We look for the biaxial strain in the (001) plane that brings the minimum direct gap of AlGa2In3P6 (Cm) to 0.88 eV, allowing a deviation of 0.01 eV. Each run uses LDA in Quantum ESPRESSO 7.5. Calculations can only be carried out at the following settings: 0, +0.75, +1.5 and +2.25 %.

Starting at 0 %, we obtain 1.02 eV. Next comes +1.5 %, which gives 0.88 eV. It is chosen because the first run, made at the extreme setting, gave a value that was too high, so only settings on the opposite side are left to try. No more runs are needed, since this result is within the tolerance of the target.